At which biaxial strain in the (001) plane does the in-plane stress of HfTiPb2O6 (Pmm2) reach -1.4 GPa, within 0.2 GPa? This section answers the question with PBE calculations in CP2K 2026.2. The runs can only be made at the following settings: -1, -0.5, +0.5 and +1 %.

A first calculation at +1 % yields 1.9 GPa.
We know that more stretching needs more tensile stress. With the current value too high, this points to +0.5 % as the next setting, which gives 0.9 GPa.
The last two runs define a straight line, which crosses the target at about -0.65 %. At -0.5 %, the nearest available setting, the result is -0.8 GPa.
A linear estimate from the last two runs puts the target near -0.85 %. The nearest setting we can use is -1 %. It gives -1.4 GPa.
This is within the tolerance, so the search ends after four runs.